This search asks at which biaxial strain in the (001) plane LiAl (Fd-3m) reaches a volume per atom of 16.609 Å³, within 0.020 Å³. SIESTA with revPBE supplies the values. The available runs use -1.5, -0.75, 0, +0.75 and +1.5 %, and nothing lies in between.

Starting at -1.5 %, we find 16.125 Å³. At this point the value is too low. The next run uses 0 %, because stretching a crystal usually gives it more volume, and it gives 16.373 Å³. From a straight line through the last two points, the target lies at about +1.43 %. The nearest setting, +1.5 %, gives 16.620 Å³. The result falls within the tolerance, which completes the search.